The task is to find, among 10 crystals that contain barium, one with an effective hole mass of 0.803 mₑ, give or take 0.040 mₑ. Candidates are calculated one by one with PBEsol in Quantum ESPRESSO. Earlier calculations already give the band gap of each candidate, as the table below shows.

| candidate | structure | band gap (eV) |
|---|---|---|
| BaSr2Al3Si3H3 | R3 | 0.5 |
| BaAg2S2 | P-3m1 | 0.8 |
| BaZn2P2 | P-3m1 | 0.5 |
| BaZrAl2O6 | I-42m | 3.0 |
| BaMo2PbO8 | I-4 | 3.1 |
| Ba3Nb2PbO9 | P-3m1 | 2.2 |
| Ba2IN | R-3m | 1.0 |
| BaS3 | P-42_1m | 1.3 |
| BaAg2O2 | I4_1/amd | 1.9 |
| BaSrAg4O4 | I-4m2 | 1.6 |

Looking at earlier results for crystals that contain barium, a larger band gap generally comes with a larger effective hole mass. This trend, limited to crystals that contain barium, shapes the search. Beginning with BaMo2PbO8, we obtain an effective hole mass of 2.497 mₑ. That is too high, so the next candidate should have a smaller band gap: BaAg2S2, with 0.8 eV. It gives 0.331 mₑ. A straight line through the last two results puts the target at a band gap of about 1.3 eV. The nearest of the remaining candidates is BaS3, at 1.3 eV, and it gives 0.798 mₑ. That settles it: this is the crystal that meets the target of 0.803 mₑ.